Search among crystals of space group P3m1 for a target band gap

The aim was to find which of 11 crystals of space group P3m1 had a band gap of 2.054 eV, within 0.100 eV. The band gap was calculated for one candidate at a time with HSE06 in VASP 6.6.1. Earlier calculations had already given the volume per atom for every candidate. These values are shown in the table.

```
candidate	volume per atom (Å³)
Cd3Se2S	27.82
Al3Ga2InP6	21.22
AlAgO2	10.70
Mn5HgSe2S4	24.52
MgHgS2	24.34
Al2Ga4Sb3P3	24.54
Zn5HgSe2S4	21.99
Al5InP6	21.28
ZnHgSeS	24.54
Ga2SbAs	25.86
AlAgS2	18.35
```

For crystals of space group P3m1, earlier results indicated that the band gap was mostly smaller when the volume per atom was larger. Candidates were picked on that basis. Candidate 1, AlAgO2, gave a band gap of 2.735 eV. Above target, so the search moved to a larger volume per atom: AlAgS2 (18.35 Å³) gave 2.858 eV. The rule of thumb failed for AlAgS2, whose result lay further from the target. The volume per atom was therefore not the whole story, and the search proceeded. Since the value exceeded the target, Zn5HgSe2S4 was chosen for its larger volume per atom of 21.99 Å³. Its result was 1.851 eV. A linear estimate from the last two results placed the target near a volume per atom of 21.26 Å³. The closest candidate left was Al5InP6, at 21.28 Å³, which gave 2.090 eV. It matched 2.054 eV within the tolerance, which identified it as the crystal looked for. The search took four runs.